## Finding the biaxial strain in the (100) plane at which B3P2N (Imm2) reaches a target density

Using ABINIT with PBEsol, the search determines the biaxial strain in the (100) plane at which the density of B3P2N (Imm2) equals 3.154 g/cm³, within a tolerance of 0.008 g/cm³. No runs can be made between the listed settings, which are 0, +1, +2 and +3 %.

At +3 %, the starting point, the result is 2.991 g/cm³. The value obtained so far is too low. Because stretching a crystal usually lowers its density, the search moves to +2 %, which gives 3.044 g/cm³. The linear estimate from the last two runs is about -0.1 %. Taking the nearest available setting, 0 %, the calculation gives 3.152 g/cm³. The value is close enough to the target, and the workflow ends the search at this point.

The table below lists every run described above, in the order in which it was made.

| strain (%) | density (g/cm³) |
|---|---|
| 3 | 2.991 |
| 2 | 3.044 |
| 0 | 3.152 |